A target formation energy among crystals of space group Fmmm that contain tungsten

Out of 9 crystals of space group Fmmm that contain tungsten, we want the one with a formation energy of 0.0776 eV/atom, within 0.0060 eV/atom. Candidates are calculated in turn with PBEsol, using Quantum ESPRESSO.

Earlier calculations provide the mean nearest-neighbour distance for every candidate, listed in the following table.

| candidate | mean nearest-neighbour distance (Å) |
|---|---|
| Ta6W | 2.79 |
| TaW2 | 2.73 |
| WMo2 | 2.71 |
| ReW2 | 2.70 |
| AgW2 | 2.70 |
| AlW2 | 2.68 |
| Nb2W3 | 2.74 |
| W4Mo3 | 2.72 |
| CoW2 | 2.54 |

We can use what is known for crystals of space group Fmmm that contain tungsten. In earlier results, those with a larger mean nearest-neighbour distance mostly had a lower formation energy, so that is how we pick.

1. The first calculation, for W4Mo3, gives a formation energy of −0.0029 eV/atom.
2. The result falls short, so we pick AlW2, whose mean nearest-neighbour distance is smaller at 2.68 Å. We get 0.0285 eV/atom.
3. Too low. We move to a smaller mean nearest-neighbour distance and take CoW2, with 2.54 Å, which gives 0.0816 eV/atom.

That matches the target 0.0776 eV/atom within the tolerance, so this is the crystal we wanted.